The task was to find, among 13 crystals of three elements, one whose volume per atom was 18.3 Å³ within 0.3 Å³. Candidates were calculated one at a time with MACE-MPA-0 in MACE. For guidance, the mean atomic mass was already available for every candidate, as listed.

| candidate | mean atomic mass (u) |
|---|---|
| Zr2CrN (P6_3/mmc) | 62 |
| Li3Cu5O4 (C2) | 34 |
| GaAsO4 (P3_121) | 35 |
| Li7AgO4 (P-43m) | 18 |
| LaSc3B (Pm-3m) | 57 |
| B4AsN3 (Pmm2) | 20 |
| NiWGe (P4/nmm) | 105 |
| Si5SnN8 (Pm) | 27 |
| Nb2SeS (P-6m2) | 74 |
| BaCu2O2 (I4_1/amd) | 59 |
| GdSc3O6 (Cm) | 39 |
| Hf4WSi5 (R-3m) | 104 |
| ZrSiO4 (C2/m) | 31 |

We relied on a trend seen earlier for crystals of three elements, where those with a higher mean atomic mass mostly also had a larger volume per atom.

The first candidate was GaAsO4, with a volume per atom of 15.1 Å³.

Too low: the next choice was BaCu2O2, whose mean atomic mass was higher at 59 u. The result was 16.9 Å³.

A linear estimate from the last two results gave a mean atomic mass of about 78 u. The closest remaining candidate was Nb2SeS (74 u), which gave 16.6 Å³.

Contrary to the rule of thumb, Nb2SeS took the result further from the target. The mean atomic mass alone did not decide the outcome, and we continued. To bring the value up, we picked Hf4WSi5, with a higher mean atomic mass of 104 u, and obtained 18.3 Å³.

It met the target of 18.3 Å³, so no further crystals were examined.